At which biaxial strain in the (010) plane does the volume per atom of AlGa2InP4 (Cm) come to 22.5 Å³, within 0.1 Å³? To answer this, PBE calculations are run in VASP at several settings. No run can be made at settings other than -2, -1, 0, +1 and +2 %.

The first run, at +2 %, gives 22.8 Å³. The current result is too high. Since stretching a crystal usually gives it more volume, the next setting is chosen on the side that corrects this, which is 0 %. It gives 22.1 Å³.

A straight line through the last two runs reaches the target at about +1.1 %. The nearest available setting is +1 %, which gives 22.5 Å³. This value matches 22.5 Å³ within the tolerance, which ends the search.